We want to find, among 9 crystals of space group Fmmm, one with a lattice parameter c of 13.3944 Å, give or take 0.1000 Å. I calculate the lattice parameter c with vdW-DF-cx in SIESTA for one candidate after the other.

Below, each candidate is listed with its mean atomic mass, which was known beforehand.

```
candidate  mean atomic mass (u)
Co7Pd                     64.87
In2TeSe                  109.05
Co7Ir                     75.59
CoMo2                     83.61
Co7Rh                     64.43
ReMo2                    126.04
Rb2Ni3S4                  52.81
WMo2                     125.25
NbMo2                     94.94
```

Earlier results for crystals of space group Fmmm show that those with a higher mean atomic mass mostly have a larger lattice parameter c, so I used that to guide the choice.

1. Starting with Rb2Ni3S4, the result was 13.2248 Å.
2. That is too low, so the next candidate has a higher mean atomic mass: Co7Rh, with 64.43 u. It gave 9.9981 Å.
3. Against the rule of thumb, Co7Rh took the result further from the target. So the mean atomic mass is only part of the picture, and the search continues. Since the result is below the target, I moved to a higher mean atomic mass and took WMo2 (125.25 u), which gave 13.3568 Å.

Since that is close enough to 13.3944 Å, this crystal is the one the search was meant to find, and the search ends after three runs.